One candidate at a time, r2SCAN calculations in VASP give the effective electron mass of 10 crystals of four elements, until one reaches 0.124 mₑ within 0.020 mₑ. The following table lists the band gap for each candidate, taken from earlier calculations.

\begin{tabular}{lr}
\hline
candidate & band gap (eV) \\
\hline
ScAlCd4O7 (P6\_3/mmc) & 0.7 \\
RbKCa2F6 (Fm-3m) & 7.2 \\
Na2Cu2TeSe (P4mm) & 0.8 \\
BaCaMg4P4 (P2/m) & 1.6 \\
YScInN3 (P3m1) & 1.6 \\
CsLaSn2O6 (P4/mmm) & 1.7 \\
ZrHfSnO6 (P3m1) & 3.3 \\
NaAlSiO4 (P6\_3) & 4.7 \\
Ga4In4As7P (Pm) & 0.4 \\
Ba2LaSbO6 (R-3) & 4.8 \\
\hline
\end{tabular}

Among crystals of four elements, a larger band gap mostly goes with a larger effective electron mass, according to earlier results. This guides the choice of candidates. For Ba2LaSbO6, the first candidate, the result is 0.661 mₑ. With the value too high, Ga4In4As7P follows, with a smaller band gap of 0.4 eV. It yields 0.033 mₑ. From the last two results, a linear estimate puts the target at about 1.0 eV in band gap. Among those left, Na2Cu2TeSe is nearest at 0.8 eV, and its result is 0.132 mₑ. With this value inside the tolerance, the crystal is the one sought, and the workflow finishes after three runs.